Target: strain normal to the plane of TiCo (CsCl type) equal to 1.329 % within 0.300 %, varying biaxial strain in the (001) plane. Method MEAM, code LAMMPS. The setting can only take the values -3, -1.5, +1.5 and +3 %.

I began at -3 % and got 3.537 %.

Current result: too high. A crystal that is stretched in a plane usually gets thinner across it, so the correction points one way, and -1.5 % is the next run. It gives 1.388 %.

That is within the tolerance of the target, so the search stops here after two runs.